# Searching crystals that contain indium for a target Debye temperature

Target: a Debye temperature of 350.98 K ± 10.00 K, sought among 11 crystals that contain indium. Each candidate is a separate PET-MAD-S 1.6 calculation in UPET.

Previous calculations supply the mean nearest-neighbour distance of each candidate, shown in the table that follows.

| candidate | mean nearest-neighbour distance (Å) |
|---|---|
| ScInN2 (P-4m2) | 2.12 |
| InAg7 (Fm-3m) | 2.94 |
| GaIn2As2P (P3m1) | 2.51 |
| Al2In3Sb3As2 (R3m) | 2.63 |
| Sr2AlInSn2 (P6_3mc) | 3.01 |
| Al2InAs2P (I-4m2) | 2.46 |
| Ga3InSb4 (P-43m) | 2.69 |
| YSc4InN6 (C2/m) | 2.24 |
| Al2Ga3InP3N3 (P31m) | 2.07 |
| GaIn3P4 (Pm) | 2.46 |
| GaInBiAs (Pmm2) | 2.62 |

For crystals that contain indium, earlier results link a larger mean nearest-neighbour distance to a lower Debye temperature in most cases, so candidates were chosen with this in mind.

First candidate: Ga3InSb4, 228.61 K. To bring the value up, a candidate with a smaller mean nearest-neighbour distance is needed. Al2InAs2P, whose mean nearest-neighbour distance is 2.46 Å, gives 348.22 K. As this is close enough to the target of 350.98 K, no further crystals were examined.